## Which of the crystals of space group P2/m comes closest to the wanted formation energy

Which of 9 crystals of space group P2/m has a formation energy of -1.31 eV/atom, within 0.05 eV/atom? To find out, we calculate the formation energy for one candidate after another with r2SCAN+D3(BJ) in the unnamed code. The table below collects the mean nearest-neighbour distance for every candidate, taken from earlier calculations.

```
candidate   mean nearest-neighbour distance (Å)
NbSnS4                                   2.4945
HfTiSe2S2                                2.5019
Bi4Te3S3                                 2.8484
Sc4S3O3                                  2.2397
Bi4Te4SeS                                3.0307
Sb4Te4SeS                                2.9524
Al4Se3S3                                 2.3991
As4Te4SeS                                2.7695
ScTaBi2Cl2                               2.6588
```

Since earlier results for crystals of space group P2/m show that those with a larger mean nearest-neighbour distance mostly have a higher formation energy, we let the mean nearest-neighbour distance guide which candidate comes next.

A first calculation for As4Te4SeS gives a formation energy of -0.05 eV/atom. That is too high, so a crystal with a smaller mean nearest-neighbour distance is next: Al4Se3S3, whose mean nearest-neighbour distance is 2.3991 Å. It gives -1.07 eV/atom. A straight line through the last two results puts the target at a mean nearest-neighbour distance of about 2.3119 Å. Of the remaining candidates, Sc4S3O3 comes nearest with 2.2397 Å, and it gives -2.75 eV/atom. The search is closed without a match. In the course of three runs, the computed results and the search rule together indicated that the crystal we want should have a mean nearest-neighbour distance between 2.2397 Å and 2.3991 Å, yet none of the candidates still left to try has a mean nearest-neighbour distance in that span. The closest we came was with Al4Se3S3, at -1.07 eV/atom.